**Finding a crystal with a chosen minimum direct gap among crystals of three elements**

We have 10 crystals of three elements, and we want to find one with a minimum direct gap of 1.8 eV, within 0.1 eV. The minimum direct gap is calculated with PBEsol in SIESTA, one candidate at a time. The atomic positions and cell shapes come from an earlier relaxation with PBE+D3(BJ).

To guide the search, we can use the mean atomic mass, which is known for all candidates. Here it is:

```
candidate         mean atomic mass (u)
LaTaCl8 (P2)                      60.3
W2Se3S (P3m1)                    106.1
Zr4SeS7 (P3m1)                    55.7
NbSe2Br2 (P-1)                    82.1
Mo2Se3S (Pmn2_1)                  76.8
ZnSnO2 (P4mm)                     54.0
MoSeS (P6_3mc)                    69.0
HfPt3S8 (C2/m)                    85.0
MgSnO2 (P4mm)                     43.8
WMoS4 (P-6m2)                     68.0
```

Among crystals of three elements, a higher mean atomic mass mostly goes together with a smaller minimum direct gap, as earlier results show. This gives us a useful hint for choosing the next candidate.

Our first choice is Mo2Se3S, and the calculation gives 1.2 eV. Since the value is too low, a crystal with a lower mean atomic mass is chosen next. This is ZnSnO2, with 54.0 u, and it gives 1.7 eV. That is within the tolerance, which means we have found the crystal we wanted.